The task is to find the pressure at which ZrO2 (P4_2/nmc) has a minimum optical phonon frequency of 102 cm⁻¹, within 3 cm⁻¹, using r2SCAN calculations in VASP. The calculations can only be run at a fixed set of settings: 0, 5, 10, 15 and 20 GPa.

A first calculation is made at 10 GPa. It returns 156 cm⁻¹.

The value is above the target. With a single point the direction is unclear, so the next run is at 20 GPa, giving 169 cm⁻¹.

Since the last step took the value away from the target, the next calculation goes the opposite way, to 5 GPa. It returns 134 cm⁻¹.

Heading the right way but not yet there, the next calculation goes on to 0 GPa. It returns 103 cm⁻¹.

Close enough: the search is complete.